Searching sodium-doped crystals for a wanted change in volume per atom

The goal is a change in volume per atom of 3.4 %, within 0.1 %. There are 10 sodium-doped crystals to choose from, and each is calculated with PBEsol in GPAW only when needed. Earlier calculations give the distance to the site's neighbours of each candidate, listed in the table below.

| candidate | crystal structure | defect | mean distance to neighbours (Å) |
|---|---|---|---|
| SrGaGeH | P3m1 | Na-doped, cell of 36 atoms | 2.42 |
| LiC | Immm | Na-doped, cell of 32 atoms | 2.50 |
| KLiTe | P4/nmm | Na-doped, cell of 24 atoms | 3.42 |
| CdAs2 | I4_122 | Na-doped, cell of 24 atoms | 2.83 |
| CaCl2 | Pnnm | Na-doped, cell of 24 atoms | 2.76 |
| RbKH2 | P4/mmm | Na-doped, cell of 32 atoms | 2.71 |
| LiTaS2 | P6_3/mmc | Na-doped, cell of 32 atoms | 2.63 |
| Li2S | antifluorite | Na-doped, cell of 48 atoms | 2.61 |
| CaB2S4 | Cccm | Na-doped, cell of 42 atoms | 2.94 |
| SrB6 | Pm-3m | Na-doped, cell of 56 atoms | 3.06 |

To pick the next candidate, we use a trend seen in earlier results for sodium-doped crystals: a larger distance to the site's neighbours mostly comes with a smaller change in volume per atom.

1. The first candidate is Na-doped KLiTe, with a change in volume per atom of −1.6 %.
2. That is too low, so the next candidate should have a smaller distance to the site's neighbours: Na-doped LiC, with 2.50 Å. It gives 3.4 %.

The search among the candidates therefore ends with this crystal, whose result lies within the tolerance.